Which of 11 crystals that contain manganese reaches a density of states near the Fermi level of 1.5 states/eV per atom, within 0.1 states/eV per atom? We answer by computing candidates in turn with PBEsol in Quantum ESPRESSO.

Previous calculations provide the volume per atom for all candidates. The table below collects them.

```json
[
  {"candidate": "Mn2PBr (R-3m)", "volume per atom (Å³)": 16.347},
  {"candidate": "MnNi6Pt (P4/mmm)", "volume per atom (Å³)": 11.247},
  {"candidate": "Mn4Co2SiGe (P-4m2)", "volume per atom (Å³)": 10.978},
  {"candidate": "MnFeNi3Pt3 (P-4m2)", "volume per atom (Å³)": 12.685},
  {"candidate": "MnFeNi (P3m1)", "volume per atom (Å³)": 10.165},
  {"candidate": "VMn (WC type)", "volume per atom (Å³)": 11.920},
  {"candidate": "MnFe (R-3m)", "volume per atom (Å³)": 10.105},
  {"candidate": "MnRuP2 (Pmn2_1)", "volume per atom (Å³)": 12.071},
  {"candidate": "V4Mn4N (Imm2)", "volume per atom (Å³)": 10.955},
  {"candidate": "MnNiSb (half-Heusler)", "volume per atom (Å³)": 16.426},
  {"candidate": "V2MnNi (P4/mmm)", "volume per atom (Å³)": 11.575}
]
```

Previous results on crystals that contain manganese indicate that the density of states near the Fermi level is mostly lower where the volume per atom is larger. The search relies on this trend.

The first candidate is Mn2PBr. Its density of states near the Fermi level comes out as 0.6 states/eV per atom.

The value lies below the target, so we move to a smaller volume per atom. MnRuP2 has 12.071 Å³ and gives 0.6 states/eV per atom.

Since the value is below the target, we try MnFe, with a smaller volume per atom of 10.105 Å³. This gives 1.6 states/eV per atom.

This crystal is therefore the one sought, and the search ends.